# Which of the crystals of space group R-3m that contain nitrogen has the volume per atom we want

Here's the question. We have 12 crystals of space group R-3m that contain nitrogen. Which one has a volume per atom of 10.90 Å³, within 0.10 Å³? We calculate the volume per atom with SevenNet-l3i5 in SevenNet, one candidate at a time. Here's the mean atomic mass of each candidate. That part is known already.

```json
[
  {"candidate": "Zr2CN", "mean atomic mass (u)": 52.12},
  {"candidate": "Zr3N2", "mean atomic mass (u)": 60.34},
  {"candidate": "ZrHf3N4", "mean atomic mass (u)": 85.34},
  {"candidate": "Ti2NO", "mean atomic mass (u)": 31.43},
  {"candidate": "ZrGeN2", "mean atomic mass (u)": 47.97},
  {"candidate": "ZrHfN2", "mean atomic mass (u)": 74.43},
  {"candidate": "HfGeN2", "mean atomic mass (u)": 69.78},
  {"candidate": "InCu2N", "mean atomic mass (u)": 63.98},
  {"candidate": "TiGeN2", "mean atomic mass (u)": 37.13},
  {"candidate": "Ti4AlN5", "mean atomic mass (u)": 28.85},
  {"candidate": "Zr4HfN5", "mean atomic mass (u)": 61.34},
  {"candidate": "Zr2V2C3N", "mean atomic mass (u)": 41.80}
]
```

In crystals of space group R-3m that contain nitrogen, earlier results link the two. A higher mean atomic mass mostly means a larger volume per atom. We let that steer the choice. For HfGeN2, the volume per atom is 13.13 Å³. That's our starting point. Above target. Next is Zr2V2C3N, whose mean atomic mass is lower, at 41.80 u. We get 10.93 Å³. That matches 10.90 Å³. This is the one. It took two runs.